**Searching over biaxial strain in the (001) plane for a target volume per atom in MgZnS2 (Cm)**

The aim here is to find the biaxial strain in the (001) plane that gives MgZnS2 (Cm) a volume per atom of 22.245 Å³, within 0.050 Å³. I ran the calculations with MACE-MPA-0 in MACE 0.3.16. Runs can be done at -1.2, 0, +1.2 and +2.4 % and at no other setting.

I started at 0 %, which gave 21.672 Å³. The value so far is too low. Since stretching a crystal usually gives it more volume, I moved to +2.4 %, which gave 22.274 Å³. Since this lies within the tolerance, no further runs were needed. The search took two runs in total.